### Protocol: the biaxial strain in the (111) plane needed for a target minimum direct gap of NaBr (rock salt)

Using VASP with PBEsol, I determine at which biaxial strain in the (111) plane the minimum direct gap of NaBr (rock salt) is 3.83 eV, to within 0.01 eV. The set of settings I can compute is fixed to 0, +1, +2 and +3 %, and no other setting can be checked.

I begin with a run at 0 % and obtain 4.08 eV. I began at the extreme setting of the range. That result was above the target, which leaves only the settings on one side. With +1 % I get 4.00 eV. I estimate the target at about +3.1 % with a straight line through the previous two runs. Running at +3 %, the nearest setting, I obtain 3.83 eV. This is close enough to 3.83 eV, so no further run is needed.